**The volume per atom across crystals of space group R3m that contain antimony and a match to the target**

I went looking among 11 crystals of space group R3m that contain antimony for one with a volume per atom of 30.53 Å³ (tolerance 0.50 Å³), running VASP with r2SCAN on one candidate after another.

These are the candidates, each with its known mean atomic mass:

| candidate | mean atomic mass (u) |
|---|---|
| Al7Sb2As2P3 | 48.2 |
| Ga7Sb3P4 | 69.8 |
| Al2Ga2Sb3As | 79.2 |
| AlSbPN | 48.4 |
| Al7Sb3P4 | 48.4 |
| B7Sb3P4 | 40.3 |
| Nb2Cd3SbP3 | 82.0 |
| AlGaSbAs | 73.3 |
| NiCu2Ag3Sb2 | 94.1 |
| AlGa3TlSb5 | 104.9 |
| Ga6InSb7 | 99.0 |

For crystals of space group R3m that contain antimony, previous results suggest that a higher mean atomic mass tends to mean a larger volume per atom, and I picked candidates accordingly. The first crystal I calculated was AlGaSbAs, which gave 25.84 Å³. As the last result was too low, the search moved to a higher mean atomic mass and took NiCu2Ag3Sb2 (94.1 u), giving 16.87 Å³. The result for NiCu2Ag3Sb2 moved away from the target, against the rule of thumb, so the mean atomic mass clearly isn't all that counts. I carried on with the search. As the last result was too low, the search moved to a higher mean atomic mass and took AlGa3TlSb5 (104.9 u), giving 30.62 Å³. That makes this the crystal I was after, matching 30.53 Å³ closely enough.